We seek the share of Al replaced by Sb for which the calculated lattice parameter a of AlRu (CsCl type) equals 3.0129 Å within 0.0030 Å. All runs use CHGNet 0.3.0 in the chgnet package. Only the settings 0, 6.25, 12.5 and 25 % can be computed.

A first calculation at 0 % gives 2.9987 Å. Since the first run sat at the end of the available range and fell short of the target, the remaining candidates all lie on one side. 6.25 % is taken next and yields 3.0146 Å. This agrees with the target of 3.0129 Å to within the tolerance, which ends the search after two runs.